This search looked for the biaxial strain in the (001) plane that gave GaAlP2 (P-4m2) a minimum direct gap of 2.010 eV, within 0.008 eV. The minimum direct gap was calculated with r2SCAN, using VASP 6.6.1. The only settings at which runs could be carried out were -2, -1, 0, +1 and +2 %.

The first setting tried was 0 %, and the result was 1.984 eV. The value was below the target. Since one run could not show the direction, a second run was made at -2 %, which gave 2.030 eV. A linear estimate from the last two runs put the target at about -1.1 %. The closest setting available was -1 %, and the run there gave 2.005 eV. This was within the tolerance of the target, so the search ended.